Target: a band gap of 5.10 eV, within 0.20 eV. Candidates: 12 crystals of space group P-4. Each is calculated with PBEsol in VASP, one at a time. We already have the mean atomic mass for every candidate, as follows.

\begin{tabular}{lr}
\hline
candidate & mean atomic mass (u) \\
\hline
ZnSnAsP & 72.50 \\
MgZn8SnO10 & 41.30 \\
ZnSiAsP & 49.84 \\
ScGaP2O8 & 25.38 \\
SrCa3Hf2Sn2O12 & 49.71 \\
La3Sc2Al2BiO12 & 48.08 \\
ZnGeAsP & 60.98 \\
La2Y2ScAl3O12 & 38.68 \\
AlCuSeS & 50.39 \\
GaAgSeS & 72.16 \\
Sr3CaHf2Sn2O12 & 54.47 \\
Si3GeO8 & 23.74 \\
\hline
\end{tabular}

Earlier data on crystals of space group P-4 show a trend. A higher mean atomic mass mostly comes with a smaller band gap.

MgZn8SnO10 is calculated first. The band gap is 0.70 eV. To bring the value up, a crystal with a lower mean atomic mass is chosen. This is Si3GeO8 (23.74 u), which gives 5.15 eV. This crystal is the one that was looked for.